## Finding the strain along [111] under uniaxial stress that gives AlP (zinc blende) a target volume per atom

At what strain along [111] under uniaxial stress does the volume per atom of AlP (zinc blende) reach 21.02 Å³, within 0.02 Å³? We answer this with r2SCAN calculations in the unnamed plane-wave code. Only 0, +1.2, +2.4 and +3.6 % can be used as settings for the runs.

A first calculation at 0 % yields 20.56 Å³. At this stage the value is too low. Given that stretching a crystal usually gives it more volume, the next setting is +2.4 %, at 20.85 Å³. A straight line through the last two runs reaches the target at about +3.8 %. The nearest available setting is +3.6 %, which gives 21.01 Å³. Close enough to 21.02 Å³, so the search is complete.